To find the biaxial strain in the (0001) plane that gives AlGa2As2N (P3m1) an in-plane stress of 1.99 GPa (within 0.20 GPa), we ran a series of PBE calculations in VASP. Only the settings -1.5, -0.75, +0.75 and +1.5 % can be used here, so any value in between has to be judged from these runs.

Starting at -0.75 %, we obtain -1.14 GPa.

At this point the result is too low. It is known that more stretching needs more tensile stress. Following that, the next run uses +1.5 %, and the value there is 2.10 GPa. That meets the target within the tolerance, which ends the search after two runs.